# Search over biaxial strain in the (001) plane for a target density of CdTe (zinc blende)

The target was a density of 5.920 g/cm³ for CdTe (zinc blende), with a tolerance of 0.004 g/cm³, and the setting to find was the biaxial strain in the (001) plane. All runs used LDA in SIESTA. The calculations could only be run at 0, +1, +2 and +3 %.

I started at +1 %, which gave 5.971 g/cm³. The result so far was too high, and stretching a crystal usually lowers its density. That pointed to +3 % as the next setting, which gave 5.921 g/cm³. That matched the target of 5.920 g/cm³ within the tolerance, so I stopped.